Which of 10 crystals that contain germanium has a maximum zone-centre phonon frequency without LO shift of 404.3 cm⁻¹, within 20.0 cm⁻¹? The candidates were calculated one at a time with PBEsol in VASP to answer this.

For every candidate, the table below gives the mean atomic mass, which was known beforehand.

\begin{tabular}{lrr}
\hline
candidate & structure & mean atomic mass (u) \\
\hline
SiGe2PbO8 & Cmmm & 42.4 \\
GeF2 & P4\_12\_12 & 36.9 \\
Si3GeSn2 & Imm2 & 65.7 \\
MgGa2GeN4 & I-4 & 36.6 \\
Rb2PtGe2 & P-3m1 & 102.3 \\
HfGeO4 & Pmn2\_1 & 52.5 \\
NaInGeF6 & F-43m & 36.0 \\
Si3GeC2 & P3m1 & 30.2 \\
GePb & zinc blende & 139.9 \\
Co2MoGe & Heusler & 71.6 \\
\hline
\end{tabular}

The choice of candidates was guided by a trend seen earlier for crystals that contain germanium: where the mean atomic mass is higher, the maximum zone-centre phonon frequency without LO shift is mostly lower.

1. The first candidate is GeF2, whose maximum zone-centre phonon frequency without LO shift comes out as 494.2 cm⁻¹.
2. The value is too high, which points to a crystal with a higher mean atomic mass, and SiGe2PbO8, whose mean atomic mass is 42.4 u, yields 804.4 cm⁻¹.
3. The result for SiGe2PbO8 moved away from the target, against the rule of thumb, so the mean atomic mass is evidently not all that counts. The search goes on. Since the result lies above the target, the next candidate has a higher mean atomic mass. It is Rb2PtGe2, at 102.3 u, and it gives 395.2 cm⁻¹.

The value is close enough to 404.3 cm⁻¹ to identify this crystal as the one sought, after three runs.